Screening crystals of four elements for a target minimum direct gap

Calculations with PBE+D4 in VASP 6.6.1 are run on one candidate at a time to find which of 15 crystals of four elements has a minimum direct gap of 0.7 eV, within 0.1 eV. Structures come from an earlier relaxation with PBE. Known values of mean atomic mass for all candidates are as follows.

| candidate | mean atomic mass (u) |
|---|---|
| Zn2CdSeS2 (Imm2) | 64 |
| Li2Zn2AsP (R3m) | 42 |
| GaInTeS (Pm) | 86 |
| AlGaIn2O6 (P-6m2) | 42 |
| MgZn2Cd3S6 (P3m1) | 57 |
| Li2MgSi2O6 (R-3) | 17 |
| Zn2CdHgS4 (P3m1) | 72 |
| Cd4B3SbO10 (Cm) | 42 |
| Hg4B3SbO10 (Cm) | 62 |
| MgZnCd2O4 (Pm) | 47 |
| Zn3TeSeS (P3m1) | 72 |
| Al2CuAgO4 (P-6m2) | 36 |
| CaZnCd2O4 (Pm) | 49 |
| MgCdSeS (P3m1) | 62 |
| Mg5TeSe3S (Imm2) | 52 |

Earlier results for crystals of four elements show that those with a higher mean atomic mass mostly have a smaller minimum direct gap, which guides the choice.

1. The first candidate is Mg5TeSe3S, with a minimum direct gap of 2.0 eV.
2. Above target. Next is Zn2CdHgS4, whose mean atomic mass is higher, at 72 u. It returns 0.7 eV.

The search ends with this crystal, which meets the target after two runs.